The density of HfO2 (Pca2_1) should reach 10.536 g/cm³ within 0.030 g/cm³. The biaxial strain in the (001) plane is varied to find the point. Method: PBE, program: VASP. The choice is limited to -3.6, -2.4, -1.2 and 0 %. Runs at other settings are not possible.

Starting point: 0 %. Result: 10.352 g/cm³.

The result is too low. From physics, stretching a crystal usually lowers its density. That points to -1.2 % as the next setting. -1.2 % gives 10.529 g/cm³.

The value is within the tolerance. The target was 10.536 g/cm³. Runs made: two runs.